Finding the biaxial strain in the (0001) plane that gives MgZnO2 (P3m1) the wanted mean nearest-neighbour distance

At what biaxial strain in the (0001) plane does the mean nearest-neighbour distance of MgZnO2 (P3m1) come to 2.0023 Å (within 0.0008 Å)? To find out, we ran PET-OMat-S calculations in UPET. The available settings are -1, -0.5, 0, +0.5 and +1 %, and no others can be run.

We start at +1 % and get 2.0061 Å. So far the result is too high. The physics helps here: stretching a crystal usually moves its atoms apart. Following that, we go to 0 %, which gives 1.9982 Å. A straight line through the last two runs reaches the target at about +0.52 %. The nearest available setting is +0.5 %, which gives 2.0023 Å. That lands within the tolerance, so we are done after three runs.